LiScTeS (Pmm2): finding the right biaxial strain in the (001) plane for a target volume per atom

What biaxial strain in the (001) plane puts the volume per atom of LiScTeS (Pmm2) at 22.06 Å³? Within 0.04 Å³ is good enough. We try settings one by one with revTPSS in VASP 6.6.1. The choices are -3, -2, -1 and 0 %. Those are the only settings we can run.

The first run is at 0 %, and it gives 22.32 Å³. Our value is too high. Because stretching a crystal usually gives it more volume, the next step is -2 %. It gives 21.82 Å³. A linear estimate from the last two runs says about -1.0 %. Closest available is -1 %. It gives 22.07 Å³. Close enough to 22.06 Å³. We can stop.

This table collects the runs we just went through, in order.

```
strain (%)  volume per atom (Å³)
0                          22.32
-2                         21.82
-1                         22.07
```